# Finding the right maximum zone-centre phonon frequency without LO shift among crystals of space group I-4

We look for a crystal with a maximum zone-centre phonon frequency without LO shift of 274.81 cm⁻¹, within 20.00 cm⁻¹, among 13 crystals of space group I-4, calculating one candidate after another with SevenNet-0 in SevenNet.

The table that follows sets out the bulk modulus for each candidate, taken from earlier calculations.

```
candidate   bulk modulus (GPa)
Cu2SnPbTe4               36.22
La2NbVO8                112.24
LiPbBO4                  55.58
ZnAgAsO4                 46.32
Cd4SiGeO8                75.01
Mg2SiSnAs4               46.25
Zn4SiGeO8               121.60
Mg2SiSnSb4               40.45
HfSi2SnO8               211.31
AlIn4Sb5                 39.50
Al4GaP5                  82.29
Lu2NbVO8                144.20
Sm2NbVO8                124.04
```

Among crystals of space group I-4, a higher bulk modulus has usually gone hand in hand with a higher maximum zone-centre phonon frequency without LO shift. That pattern steers the search. First up is Cd4SiGeO8: its maximum zone-centre phonon frequency without LO shift comes out at 840.82 cm⁻¹. To bring the value down, the next choice has a lower bulk modulus: Cu2SnPbTe4, at 36.22 GPa, giving 170.82 cm⁻¹. A straight line through the last two points suggests a bulk modulus near 42.24 GPa. Of those left, Mg2SiSnSb4 (40.45 GPa) comes closest, and yields 280.34 cm⁻¹. That settles it: this is the crystal that meets the target of 274.81 cm⁻¹.